Calculations with PBE, performed in VASP 6.6.1, are used to locate the biaxial strain in the (001) plane at which SiSnC2 (P-4m2) has a maximum zone-centre phonon frequency without LO shift of 678.1 cm⁻¹, within 2.0 cm⁻¹. Calculations are available only at the following settings: 0, +0.8, +1.6 and +2.4 %.

An initial run is made at 0 %, and it gives 689.6 cm⁻¹. Since the first run already used an extreme setting and its result came out too high, there was no choice about the direction of the next step. That step was +0.8 %, with a result of 678.4 cm⁻¹. With this result inside the tolerance, the search is complete after two runs.